Which of 11 crystals of space group P3m1 comes to a longitudinal speed of sound of 4.37 km/s, within 0.09 km/s? Calculations with PET-OMat-S+D3(BJ) in UPET, made one candidate at a time, answer this. I list below the volume per atom of the candidates, as known from earlier calculations.

| candidate | volume per atom (Å³) |
|---|---|
| Zn3CdTe2Se2 | 26.907 |
| Sc2Ga3InN6 | 10.645 |
| Zn2BeS3 | 17.590 |
| Mg3Te2Se | 30.503 |
| ZnCdO2 | 14.274 |
| NaLi5Sb2 | 19.843 |
| InAlSb2 | 31.990 |
| Ga2SbAs | 25.883 |
| ZnHgS2 | 22.502 |
| Al3Ga3As5P | 22.395 |
| Ga4In4Sb4As3P | 28.305 |

Among crystals of space group P3m1, a larger volume per atom has mostly gone with a lower longitudinal speed of sound in earlier results. This guided the choice of candidates.

A first calculation for ZnCdO2 gave 4.84 km/s.

This is too high, so I turned to a crystal with a larger volume per atom: Zn2BeS3, whose volume per atom is 17.590 Å³. It gave 5.99 km/s.

Against expectation, Zn2BeS3 moved the value away from the target, and the volume per atom is therefore not the whole story. As the result was above the target, the next candidate needed a larger volume per atom. Zn3CdTe2Se2, with 26.907 Å³, gave 3.64 km/s.

I estimated the required volume per atom at about 24.013 Å³ with a straight line through the last two points. ZnHgS2, at 22.502 Å³, was the closest match left and gave 3.87 km/s.

With the result too low, a smaller volume per atom was called for, and NaLi5Sb2 (19.843 Å³) came next, giving 4.36 km/s.

That places the crystal within the tolerance, and the search among the candidates ended there.